Here we search for the pressure at which the volume per atom of Fe2SiSn (P-6m2) equals 14.40 Å³ to within 0.05 Å³, using CHGNet 0.3.0 in the chgnet package. We can only run the calculation at 0, 3, 6 and 9 GPa.

To begin with, we calculate at 0 GPa and get 15.11 Å³. So far the result is too high. We know that pressure lowers the volume per atom, and that points the search toward 6 GPa. The run with 6 GPa gave 14.41 Å³. This is close enough to the target of 14.40 Å³, and the search ends after two runs.